## Finding the biaxial strain in the (001) plane that gives AlGaO3 (C2/m) a chosen volume per atom

Using PBEsol in Quantum ESPRESSO, I searched for the biaxial strain in the (001) plane at which AlGaO3 (C2/m) has a volume per atom of 10.01 Å³, with a tolerance of 0.02 Å³. The calculations were limited to the settings -0.75, 0, +0.75 and +1.5 %. Any answer therefore refers to one of these values rather than to a point in between.

The first run, at 0 %, gives 10.11 Å³. It is known that stretching a crystal usually gives it more volume. As the result up to this point was too high, this pointed towards -0.75 %, which gave 10.00 Å³. Since this is within the tolerance, the search stopped at this point, having taken two runs.